The task is to find the strain along [001] under uniaxial stress that gives SrSe (rock salt) a band gap of 4.089 eV within 0.006 eV. Each run is a PBE0 calculation in PySCF. Before these calculations, the structures had been relaxed with PBEsol. Calculations can only be done at -2.4, -1.2, 0, +1.2 and +2.4 %.

A first calculation at 0 % returns 4.129 eV. That is too high, and one run does not show which way to go, so the second run is at +2.4 %. It gives 4.165 eV. Linearly, the last two runs point to about -2.7 %. The nearest setting is -2.4 %, and the calculation there gives 4.042 eV. The target is bracketed by -2.4 % and 0 %. A run at -1.2 %, in between, gives 4.087 eV. This is close enough to 4.089 eV, and the search ends after four runs. An interpolation between the runs puts the exact value of 4.089 eV at roughly -1.14 %.